Problem: find the biaxial strain in the (0001) plane for which the volume per atom of NbS (NiAs type) is 15.189 Å³, within 0.030 Å³. Method: calculations with PBEsol, carried out in SIESTA 5.4.2. Keep in mind that the crystal can be computed at 0, +1, +2 and +3 % only.

The first run, at +3 %, gives 15.739 Å³.
It is known that stretching a crystal usually gives it more volume. Since the value so far is too high, this points the search toward +2 %, and that setting gives 15.557 Å³.
A straight line through the last two runs reaches the target at about 0.0 %. The nearest available setting is 0 %, which gives 15.182 Å³.
This meets the target of 15.189 Å³ within the tolerance, and the search ends.